## Tuning the density of YTaO4 (P2/c) by strain along [001] under uniaxial stress

Search for the strain along [001] under uniaxial stress that brings the density of YTaO4 (P2/c) to 7.602 g/cm³, within 0.006 g/cm³. The values are calculated with PBEsol in VASP 6.6.1. Runs can be made only at -2, -1, 0, +1 and +2 %. Settings in between cannot be run.

At +2 %, the first run gives 7.571 g/cm³. Because stretching a crystal usually lowers its density and the current value is too low, the next setting to try is +1 %. This yields 7.601 g/cm³. That meets the tolerance, and the search stops after two runs.